Here we search 12 crystals that contain silver for a bulk modulus of 86 GPa, to within 9 GPa. Each candidate is calculated in turn with PBEsol, using the unnamed plane-wave code.

From previous calculations, the formation energy of every candidate is known. The table lists them.

```
candidate      structure  formation energy (eV/atom)
RbKAlAgF6          F-43m                      −2.775
Ag2HgSnSe4         I-42m                      −0.205
AgRu3         Cu3Au type                       0.617
MgAg2SnSe4         I-42m                      −0.441
Mg4AgAu3           Im-3m                      −0.515
AlCuAg              P3m1                      −0.030
ScAgS2           P-42_1m                      −1.251
NaAgCl2             Pmmn                      −1.134
AlAgSiTe2Se2          C2                      −0.337
TlAgSe              Pnma                      −0.212
Fe3Ag         Cu3Au type                       0.363
AgPt7              Fm-3m                      −0.004
```

For crystals that contain silver, earlier data suggest the formation energy and the bulk modulus mostly rise together: a higher formation energy usually means a higher bulk modulus. This steers the search.

1. First up is AgRu3, which gives 264 GPa.
2. That is too high, so a crystal with a lower formation energy is next: ScAgS2, whose formation energy is −1.251 eV/atom. It gives 80 GPa.

That is a match, which ends the search after two runs.